# Finding the biaxial strain in the (0001) plane that gives MgSe (wurtzite) the wanted strain normal to the plane

We want to find the biaxial strain in the (0001) plane at which MgSe (wurtzite) has a strain normal to the plane of -1.05 %, within 0.20 %. The runs are done with PBEsol in VASP. Keep in mind that calculations are available only at -2, -1, +1 and +2 %, so the answer has to be one of these settings.

We start at -1 % and obtain 1.03 %. So far the result is too high. Recall that a crystal that is stretched in a plane usually gets thinner across it. Following that, we try +2 % next and obtain -2.22 %. A straight line through the last two runs reaches the target at about +0.9 %. The nearest available setting is +1 %, which gives -1.07 %. That is close enough to the target of -1.05 %, and the search ends after three runs.